This section follows a search for the biaxial strain in the plane normal to [001] at which the pressure of SnO (P4/nmm) equals -2.6 GPa within 0.1 GPa, using PBEsol in the unnamed code. It is worth keeping in mind that the runs are limited to a fixed set of settings, namely +0.6, +1.2, +1.8, +2.4 and +3 %.

Our first run is at +1.2 %. It gives -1.4 GPa. As stretching a crystal lowers the pressure in it, and the present value is too high, the search moves towards +1.8 %. With this setting we obtain -2.0 GPa. A linear estimate based on the last two runs places the target at roughly +2.40 %. At +2.4 %, the closest setting we can use, the result is -2.6 GPa. The result therefore meets the target of -2.6 GPa within the tolerance, and we end the search.